Using r2SCAN in VASP, we search for the pressure that gives W3MoO12 (I4mm) a volume per atom of 13.374 Å³, within 0.040 Å³. Only the settings 0, 3, 6, 9 and 12 GPa were available for the calculations.

The search begins at 0 GPa, with a result of 14.039 Å³. The value so far is too high. Since pressure lowers the volume per atom, the next setting should lie on the side that corrects this, so we try 3 GPa, which gives 13.775 Å³. We are closer, but not there yet, so we continue in the same direction to 9 GPa, which gives 13.371 Å³. That is close enough to the target of 13.374 Å³, and the search stops after three runs.